### Matching a required density of states near the Fermi level among crystals of space group Imma

The search is for a crystal among 14 crystals of space group Imma whose density of states near the Fermi level is 0.510 states/eV per atom, within 0.020 states/eV per atom. Candidates are calculated one at a time with r2SCAN in VASP 6.6.1. The geometries come from an earlier relaxation with PBEsol.

The search can draw on the mean atomic mass of each candidate, already known and given in the table below.

| candidate | mean atomic mass (u) |
|---|---|
| WMoN | 97.9 |
| AlCuAg | 66.1 |
| LaCoO3 | 49.2 |
| CdCuAg | 94.6 |
| SrNbO3 | 45.7 |
| WSe3 | 105.2 |
| MgCuAg | 65.2 |
| NbCoCu | 71.8 |
| Si4C | 24.9 |
| MgZnNi | 49.5 |
| ZrVRe | 109.5 |
| TiVRe | 95.0 |
| HfVRe | 138.5 |
| AlCoCu | 49.8 |

The choice of candidates rests on earlier results for crystals of space group Imma: in these, a higher mean atomic mass usually comes with a higher density of states near the Fermi level.

The calculation for the first candidate, CdCuAg, yields 0.326 states/eV per atom. Since the value is too low, ZrVRe is chosen next for its higher mean atomic mass of 109.5 u. It yields 0.520 states/eV per atom. The result agrees with 0.510 states/eV per atom within the tolerance, which identifies this crystal as the one sought.